Determination of the strain along [0001] under uniaxial stress required for a target density in CoPd (R-3m)

The strain along [0001] under uniaxial stress at which the density of CoPd (R-3m) reaches 10.78 g/cm³, within 0.01 g/cm³, was determined from PBEsol calculations performed with VASP. Only the settings -1.5, -1, -0.5 and 0 % could be sampled in the calculations.

The search was started at -1.5 %, where 10.87 g/cm³ was found. The value obtained so far was too high. Since stretching a crystal usually lowers its density, the search moved to -1 %, which gave 10.84 g/cm³. A linear estimate based on the last two results places the target near 0.00 %. The closest available setting is 0 %, at which 10.78 g/cm³ was obtained. The target of 10.78 g/cm³ is thus met within the tolerance, and the search was concluded after three runs.